Among 13 crystals of three elements, I searched for one whose minimum direct gap equals 2.569 eV to within 0.200 eV, using PBE+D3 calculations in SIESTA 5.4.2, one candidate at a time. From earlier calculations, I have the following values of volume per atom for the candidates.

| candidate | volume per atom (Å³) |
|---|---|
| HgCdTe2 (P-4m2) | 34.35 |
| AlGa4N5 (I-4) | 11.46 |
| CsCdCl3 (cubic perovskite) | 29.82 |
| LiZnSb (P6_3mc) | 20.41 |
| Li4AsH (I4_1/a) | 14.43 |
| NaZnP (P4/nmm) | 18.28 |
| ZnPbTe2 (P3m1) | 36.98 |
| LiMgP (half-Heusler) | 17.85 |
| KMgBi (P4/nmm) | 33.50 |
| GaBiO3 (R-3c) | 12.08 |
| Mg2SiO4 (P-3m1) | 10.69 |
| Mg2PBr (R3m) | 27.40 |
| NaAlO2 (R-3m) | 9.50 |

In earlier results for crystals of three elements, the ones whose volume per atom is larger mostly have a minimum direct gap that is smaller. This trend, which I apply only within crystals of three elements, guided the choice.

Starting with Li4AsH, I obtain 1.317 eV.

Since the result falls short of the target, the next candidate has a smaller volume per atom. I took NaAlO2 (9.50 Å³) and obtained 5.003 eV.

A linear estimate from the last two points gives a volume per atom of about 12.76 Å³, so I chose GaBiO3, whose volume per atom of 12.08 Å³ is the nearest among the remaining candidates. This gives 2.442 eV.

With this result, the crystal meets the target value 2.569 eV, and no further candidates were needed.